The aim is to find the shear strain between [001] and [110] at which the mean nearest-neighbour distance of KTaO3 (cubic perovskite) reaches 2.1517 Å, within 0.0007 Å. This is determined from PBEsol calculations in the unnamed code. Only the following settings can be computed: 0, +1.8, +3.6 and +5.4 %.

The first run, at 0 %, gives 2.1577 Å. The first run used the setting at one end of the range. Its value was too high. Only settings on one side are left, so +3.6 % is next. It gives 2.1503 Å.

The next run is placed at +1.8 %, between 0 % and +3.6 %, whose results enclose the target. It gives 2.1537 Å. Between +1.8 % and +3.6 % no further setting is available, and the target of 2.1517 Å falls between their results. Neither is close enough. +3.6 % comes nearest with 2.1503 Å. A linear estimate puts the target at roughly +2.9 %.